At what share of In replaced by Al does the film height of In6TeSe3S2 (single layer) reach 5.09 Å, within 0.03 Å? We answer this with PBEsol calculations in GPAW 26.7.0. Runs are limited to 0, 16.7, 66.7, 83.3 and 100 %, and no intermediate settings are available.

The initial calculation at 66.7 % yields 5.21 Å. As the result is too high and the direction of change is not yet known, a second calculation follows at 83.3 %. It yields 5.14 Å.

A linear estimate from the last two results places the target near 95 %. We therefore run at 100 %, the closest available setting, and obtain 5.00 Å. The target of 5.09 Å falls between the results obtained for 83.3 % and 100 %, two adjacent settings, and both miss it by more than the tolerance. The search therefore ends with 83.3 % as the closest setting, at 5.14 Å. A straight line through the two results reaches the target near 89 %.